Which pressure brings the basal-plane lattice thermal conductivity at 300 K of MgMoN2 (P6_3/mmc) to 80.4 W/(m K), within 2.0 W/(m K), can be answered with PET-OMat-S calculations in UPET, and that is what was done here. Only 0, 4, 8, 12 and 16 GPa are available as settings for the runs.

Starting at 0 GPa, the calculation yields 62.9 W/(m K). The first run used the setting at the very end of the range, and its result was too low, so the search continued with the settings on the only side left, beginning with 8 GPa. It gave 81.2 W/(m K). That meets the target within the tolerance, so we can stop here. If the value is to be 80.4 W/(m K) exactly, interpolation between the runs gives about 7.65 GPa.